For La2O3 (P-3m1), the strain along [1-100] under uniaxial stress that gives a uniaxial stress of −0.652 GPa within 0.100 GPa is determined with PET-MAD-S 1.6, using UPET 0.3.1. Runs are restricted to -2, -1, +1 and +2 %.

The search is started at +2 %, where 1.045 GPa is obtained.

The value obtained so far is too high. Since more stretching needs more tensile stress, −1 % was run next, and −0.654 GPa was obtained.

The result is close enough to −0.652 GPa, so the search is ended. In total, two runs were made.